## Target change in volume per atom for Si3Sn2Pb2C3 (R3m): scan of pressure

Calculations with LDA in the unnamed plane-wave code determine the pressure that brings the change in volume per atom of Si3Sn2Pb2C3 (R3m) to −12.94 % within 0.40 %. Of all settings, only 4, 8, 12 and 16 GPa can be used for runs.

Run 1 at 4 GPa: −4.81 %.

With the value from the extreme setting too high, the search moves inward to 12 GPa, which gives −10.65 %.

A straight line through the last two runs reaches the target at about 15.1 GPa. The nearest available setting, 16 GPa, gives −12.94 %.

That matches −12.94 % within tolerance, and the search stops here, after three runs.